Finding the biaxial strain in the (10-10) plane that gives Co2PdSi6 (P-3m1) the wanted density

At what biaxial strain in the (10-10) plane does Co2PdSi6 (P-3m1) reach a density of 5.58 g/cm³, within 0.01 g/cm³? To find out, I run calculations with PET-OMAD-S in UPET 0.3.1. Runs are possible only at the following settings: -4.5, -3, -1.5 and 0 %.

Starting at 0 %, the calculation gives 5.38 g/cm³. So far the result is too low. It is known that stretching a crystal usually lowers its density. That points to -1.5 % as the next setting, and it gives 5.46 g/cm³. The last step went the right way but not far enough, so the next run is at -3 %. It gives 5.52 g/cm³. From the last two runs, a linear estimate gives -4.5 %. The closest setting available is -4.5 %, and it gives 5.58 g/cm³. This lies within the tolerance of the target, so the search ends here.